This entry tracks a search over biaxial strain in the (100) plane for LaMnSi2 (Cmcm). The target is a mean nearest-neighbour distance of 2.535 Å within 0.002 Å, and each run uses PET-OMat-S in UPET 0.3.1. We can run at -3, -2, -1 and 0 %, with nothing in between.

Run 1, at 0 %, comes out at 2.564 Å. Result too high at this point. It is known that stretching a crystal usually moves its atoms apart. Following that, -1 % was tried and gave 2.550 Å.

Fitting a straight line to the last pair of runs points to about -2.1 %. At -2 %, the nearest setting on offer, the result is 2.535 Å. Close enough to 2.535 Å. Done after three runs.